### Which of the crystals of two elements has the wanted minimum direct gap

We look for a crystal among 11 crystals of two elements whose minimum direct gap is 3.002 eV, to within 0.200 eV. Candidates are calculated one by one with G0W0@PBE in VASP 6.6.1. All crystal structures were first relaxed with r2SCAN+D3(BJ), and the calculations were then done on those structures.

The mean atomic mass of each candidate is already known and is listed below.

| candidate | mean atomic mass (u) |
|---|---|
| AsI3 (R-3) | 113.91 |
| ZrCl4 (P2/c) | 46.60 |
| MgI2 (CdI2 type) | 92.70 |
| CuI (P-3m1) | 95.22 |
| LiCl (zinc blende) | 21.20 |
| SnBr4 (P-43m) | 87.67 |
| SnI4 (P-43m) | 125.26 |
| GaS (P-6m2) | 50.89 |
| ZrSe2 (P4_2/nmc) | 83.06 |
| ZrS3 (P2_1/m) | 46.85 |
| H2S (P4_2nm) | 11.36 |

For crystals of two elements, earlier results suggest that a higher mean atomic mass usually comes with a smaller minimum direct gap, and the search follows this. The search begins with SnBr4, and the result is 4.098 eV. The value is too high, which points to a higher mean atomic mass. The next choice, AsI3 at 113.91 u, yields 3.140 eV. That is within tolerance: AsI3 gives 3.140 eV. The search is finished after two runs.